Which of 13 crystals that contain aluminium gives a formation energy of -3.1244 eV/atom? We accept results within 0.0800 eV/atom. Calculations use PBEsol in VASP, one candidate at a time.

We list the mean atomic mass of each candidate, which is already known.

| candidate | structure | mean atomic mass (u) |
|---|---|---|
| Sr2Ca2Al6O13 | Fmm2 | 27.2 |
| Al2CuAg | Pmm2 | 56.3 |
| Sc2AlInSe6 | R3 | 70.6 |
| Y2Sc3Al2InN8 | Pm | 37.1 |
| Al3GaBiAs3 | R3m | 73.1 |
| Nb3Al4Co3Cu2 | C222 | 57.5 |
| Al3In3Sb4As2 | Cm | 88.5 |
| AlCoNi6 | P4/mmm | 54.8 |
| YSc4Al2InN8 | Pm | 34.3 |
| TiTaAl3Co | Amm2 | 61.4 |
| AlGaIn2O6 | P-6m2 | 42.2 |
| AlGa2BAs4 | R3m | 59.6 |
| Al3Co2Ru | P4/mmm | 50.0 |

We pick candidates using earlier results for crystals that contain aluminium. In that group, mean atomic masses and formation energies mostly rise together. The search begins with TiTaAl3Co, which gives -0.3138 eV/atom. This is too high. So we pick a crystal with a lower mean atomic mass: Sr2Ca2Al6O13, at 27.2 u. It gives -3.0836 eV/atom. This crystal matches the target within the tolerance. The search is done.